The aim here is to find the pressure at which the lattice parameter a of Mg2Sn (antifluorite) reaches 6.803 Å within 0.010 Å, using revPBE calculations in SIESTA 5.4.2. Runs are available at 0, 1, 2 and 3 GPa and at no other settings, which means the setting in question can only be one of these.

At 0 GPa, the first value obtained is 6.878 Å.

It is known that pressure usually shortens the lattice parameters. With the current value too high, this pointed the search toward 1 GPa, and the run there gave 6.830 Å.

A straight line through the last two runs reaches the target at about 1.6 GPa, so the nearest available setting, 2 GPa, is taken next and gives 6.774 Å.

No available setting met the tolerance. The target 6.803 Å lies between the results for 1 GPa and 2 GPa, which are neighbours among the settings, but neither came close enough. The nearer of the two is 1 GPa, at 6.830 Å, and a straight line between the two results reaches the target at about 1.5 GPa.